Finding a crystal with a given maximum lasting d-shell moment among crystals of four elements

The question is which of 12 crystals of four elements has a maximum lasting d-shell moment of 3.75 μB within 0.10 μB. To answer it, we calculate the maximum lasting d-shell moment with PBEsol+DMFT in w2dynamics 1.1.5 on the bands of Quantum ESPRESSO 7.5, taking the candidates one by one. The starting point for these calculations was a set of structures already relaxed with PBEsol. The DMFT results are for the paramagnetic state at 600 K.

The table below gives the maximum instantaneous d-shell moment of every candidate, taken from earlier calculations.

| candidate | structure | max. instantaneous moment of a d shell (μB) |
|---|---|---|
| FeAg2GeSe4 | Pmn2_1 | 3.9 |
| CdCo6Cu2Si3 | Cmmm | 1.3 |
| SrNiWAs2 | I-4m2 | 1.0 |
| Mn4Co2SiPb | P-4m2 | 3.3 |
| CoPdPtRu | Pmmm | 1.7 |
| MnZnNiRh | Pmmm | 3.8 |
| SrMoTeO6 | P312 | 1.6 |
| Ti2NbCo4Ag | P2/m | 1.7 |
| TiMnRhGe | F-43m | 1.8 |
| InCo4Sn2Sb | I4/mmm | 1.3 |
| TaAlCoPt | P4mm | 1.4 |
| FeCu3Se2S2 | Cmm2 | 2.6 |

Our choice is guided by earlier results for crystals of four elements, in which a larger maximum instantaneous d-shell moment mostly went along with a larger maximum lasting d-shell moment. The search opens with TiMnRhGe, whose calculated maximum lasting d-shell moment is 0.12 μB. Since the value is too low, the search turns to a larger maximum instantaneous d-shell moment, choosing MnZnNiRh (3.8 μB). It gives 3.66 μB. Since this is within the tolerance of the target, this crystal is the one we were looking for.